**Among crystals of space group I4_1/amd: a crystal with a specified band gap**

Among 10 crystals of space group I4_1/amd, the task is to find a crystal whose band gap is 2.7 eV to within 0.1 eV. The band gap is calculated with LDA, in SIESTA, candidate by candidate.

Below is the formation energy of each candidate, taken from earlier calculations.

\begin{tabular}{lr}
\hline
candidate & formation energy (eV/atom) \\
\hline
NbBO4 & -3.16 \\
TaBO4 & -3.29 \\
SiGe2 & 0.01 \\
ZrS2 & -1.74 \\
Si2Ge & 0.01 \\
InAgSe2 & -0.33 \\
Ge2C & 0.63 \\
BSbO4 & -2.01 \\
Ge2Sn & 0.04 \\
ZrHfO4 & -3.97 \\
\hline
\end{tabular}

Among crystals of space group I4_1/amd, a higher formation energy has mostly gone with a smaller band gap in earlier results. The choice follows this. The first candidate is TaBO4, with a band gap of 3.5 eV. Too high, so the search moves to a higher formation energy and takes BSbO4, with −2.01 eV/atom. The result is 1.1 eV. By a linear estimate, the target corresponds to a formation energy of about −2.86 eV/atom. Of the remaining candidates, NbBO4 is closest at −3.16 eV/atom. Its result is 2.7 eV. The result is close enough to the target, and the search among crystals stops here.